**Search over pressure for a chosen mean nearest-neighbour distance of WSeS (R3m)**

Target: a mean nearest-neighbour distance of 2.443 Å for WSeS (R3m), within 0.001 Å. Calculations with vdW-DF-cx in Quantum ESPRESSO 7.5 search over pressure. Available settings for runs: 0, 1, 2 and 3 GPa, and none in between.

A first calculation at 2 GPa yields 2.446 Å. The current value is too high. As pressure usually brings the atoms closer together, the search steps to 3 GPa and obtains 2.443 Å. That meets the target of 2.443 Å within tolerance. The search stops here, after two runs.